### The minimum direct gap across films with (001) faces that contain oxygen and the search for a desired value

Which of 9 films with (001) faces that contain oxygen attains a minimum direct gap of 5.7 eV, within a tolerance of 0.1 eV? Candidates are calculated in turn, at the r2SCAN level in VASP 6.6.1.

For each candidate the mean nearest-neighbour distance has been computed before, and the results are set out here.

| candidate | crystal structure | film | mean nearest-neighbour distance (Å) |
|---|---|---|---|
| CdO(001) | rock salt | 7.1 Å | 2.35 |
| Ta2O5(001) | C2/c | 5.4 Å | 1.83 |
| TaAlO4(001) | P2/c | 9.8 Å | 1.86 |
| LaNbO4(001) | I4_1/a | 8.8 Å | 1.95 |
| MgSiO3(001) | C2/c | 4.9 Å | 1.69 |
| NaBrO3(001) | P2_13 | 13.3 Å | 1.80 |
| KTcO4(001) | I4_1/a | 12.6 Å | 1.89 |
| SiO2(001) | C2/c | 3.4 Å | 1.67 |
| Y2HfO5(001) | Cmcm | 5.4 Å | 2.07 |

The choice is guided by earlier results for films with (001) faces that contain oxygen, in which the minimum direct gap is mostly smaller where the mean nearest-neighbour distance is larger.

The calculation for NaBrO3(001), the first candidate, yields 5.0 eV.

The value lies below the target, and SiO2(001), whose mean nearest-neighbour distance of 1.67 Å is smaller, is tried next. The result is 5.7 eV.

This is the crystal that was looked for, and no further candidates need be examined.